Task: find the share of In replaced by Ga that gave Sc2AlInN4 (P2/m) a lattice parameter a of 5.2777 Å, to within 0.0060 Å. The calculations were done with PET-OMat-S in UPET. The available settings were 0, 33.3, 66.7 and 100 %, and no calculations were made between or beyond them.

The search started with a run at 0 %, which gave 5.3978 Å. With the first run at the end of the available range and its result too high, every remaining candidate lay on one side. We took 66.7 % next and obtained 5.3216 Å.

That step moved in the right direction but fell short, so we went on to 100 % and obtained 5.2759 Å. This was within the tolerance of the target, and the search ended after three runs.